This search covers 11 crystals of space group P4/mmm. The target is a net spin moment per atom of 0.38 μB, within 0.06 μB. We run PBEsol in SIESTA for one candidate at a time.

Earlier calculations give the density of states near the Fermi level of each candidate. The table lists them.

| candidate | DOS within 0.2 eV of the Fermi level (states/eV per atom) |
|---|---|
| BaHfFe2O6 | 0.493 |
| ZnCo2Ni | 1.267 |
| Mn6ZnInC2 | 1.000 |
| MgCoO2 | 0.707 |
| Sr2TiCrO6 | 0.298 |
| MnAl2Co | 0.652 |
| FePd | 0.646 |
| TiRuBi2O6 | 0.470 |
| Mn3FeNi4 | 0.744 |
| MnCoNi6 | 1.161 |
| Fe5Ni3Pt2 | 0.704 |

Among crystals of space group P4/mmm, the net spin moment per atom is mostly larger where the density of states near the Fermi level is higher. This is known from earlier results. We choose candidates with it in mind.

1. First we calculate ZnCo2Ni. Its net spin moment per atom is 0.87 μB.
2. The result is too high, so we go to a lower density of states near the Fermi level. The next candidate is Mn6ZnInC2 (density of states near the Fermi level 1.000 states/eV per atom). We get 1.02 μB.
3. The rule of thumb fails for Mn6ZnInC2. Its result moved away from the target. So the density of states near the Fermi level alone does not decide it. We go on. Because the value exceeds the target, MgCoO2 is tried next, since its density of states near the Fermi level of 0.707 states/eV per atom is lower. It returns 0.40 μB.

The search ends here, after three runs. This is the crystal we looked for.